We want to find the strain along [010] under uniaxial stress at which CaMgSi2O6 (C2/c) has a band gap of 4.959 eV, to within 0.005 eV. The calculations use PBE+D3(BJ) in CP2K 2026.2. The crystal structures had been relaxed beforehand, using PBE. Calculations can be done at -1.5, -0.75, 0, +0.75 and +1.5 % and at no other settings.

At 0 %, the first result is 4.916 eV. That is too low, and one run cannot tell us which way to go, so we try -1.5 % next. It gives 4.961 eV. This lands close enough to 4.959 eV, and we stop.